Which of 11 films with (001) faces that contain molybdenum has a surface energy of 3.287 J/m² within 0.060 J/m²? The surface energy is calculated with PET-MAD-S 1.6 in UPET 0.3.1, one candidate at a time.

Values of mean nearest-neighbour distance for all candidates, taken from earlier calculations, are as follows.

```
candidate,crystal structure,film,mean nearest-neighbour distance (Å)
MoGe2(001),Pnma,8.5 Å,2.573
WMo2Si6(001),C222,19.7 Å,2.527
WMo(001),Pmmm,15.6 Å,2.692
HfMoSi(001),Pnma,8.1 Å,2.565
Ti2MoSi6(001),C222,13.0 Å,2.537
IrMo(001),Pmma,9.7 Å,2.672
TaMoO4(001),P2_1/c,5.0 Å,1.913
W3Mo2Si10(001),C2/m,14.8 Å,2.555
MoAs(001),Pnma,9.7 Å,2.481
TiMo(001),P2_1/m,15.2 Å,2.596
WMoC(001),P2_12_12,18.1 Å,2.085
```

Among films with (001) faces that contain molybdenum, a larger mean nearest-neighbour distance has mostly gone with a higher surface energy in earlier results. The choice is guided by this.

The search begins with IrMo(001), with a surface energy of 2.691 J/m².

Since the result is too low, we turn to a larger mean nearest-neighbour distance and take WMo(001) (2.692 Å). It gives 3.269 J/m².

The search therefore ends here, with this crystal as the one sought.